**Searching crystals with the Heusler structure for a target minimum optical phonon frequency**

The task is to find, among 14 crystals with the Heusler structure, a crystal with a minimum optical phonon frequency of 61.2 cm⁻¹, to within 7.0 cm⁻¹, calculating one candidate at a time with PBEsol in Quantum ESPRESSO. From earlier calculations we already know the mean nearest-neighbour distance of each candidate, which is listed here:

```
candidate,mean nearest-neighbour distance (Å)
LiGa2Rh,2.590
LiAl2Ni,2.524
NaLi2P,2.687
LiAlAu2,2.685
Al2CoIr,2.526
LiIn2Ru,2.780
VGaPt2,2.665
LiAl2Ru,2.588
TiTaCu2,2.644
Al2CdPd,2.755
Cs2BrCl,3.599
AlGaRu2,2.582
YPd2Sn,2.898
LiGa2Ru,2.590
```

We lean on earlier results for crystals with the Heusler structure here, which show that those with a larger mean nearest-neighbour distance mostly have a lower minimum optical phonon frequency.

1. The first candidate is LiAl2Ru, with a minimum optical phonon frequency of 230.3 cm⁻¹.
2. The value lies above the target. A crystal with a larger mean nearest-neighbour distance should help, so Cs2BrCl (3.599 Å) is next, giving 58.7 cm⁻¹.

With that result, close to 61.2 cm⁻¹, this crystal is the one the search was looking for.